**Tuning the volume per atom of InFe2Co4Si (R-3m) by varying the biaxial strain in the (0001) plane**

To find the biaxial strain in the (0001) plane at which InFe2Co4Si (R-3m) has a volume per atom of 12.19 Å³ (within 0.02 Å³), I ran MACE-MPA-0 calculations in MACE. We can run the calculations at 0, +1, +2 and +3 % and at no other setting.

The first run is at +3 % and gives 12.67 Å³. So far the value is too high. The next setting follows from the fact that stretching a crystal usually gives it more volume, which points to +1 %. Its result is 12.34 Å³.

A straight line through the last two runs reaches the target at about +0.1 %. The nearest available setting is 0 %, which gives 12.19 Å³. That meets the target within the tolerance, and the search ends there.